**Finding the pressure that gives TlBiS2 (R-3m) a chosen elastic constant C33**

The question is which pressure gives TlBiS2 (R-3m) an elastic constant C33 of 91.80 GPa, with a tolerance of 2.00 GPa. Runs with PET-OMAD-S in UPET 0.3.1 settle it. The calculations cover only the settings 0, 2, 4 and 6 GPa.

The first run, at 4 GPa, gives 75.75 GPa.

The result lies below the target. Since a single run does not show the direction, we try 0 GPa next and obtain 57.87 GPa.

The last two runs, joined by a straight line, point to roughly 7.6 GPa. We choose 6 GPa, the nearest available setting, and find 91.43 GPa.

This meets the target 91.80 GPa within the tolerance and ends the search after three runs.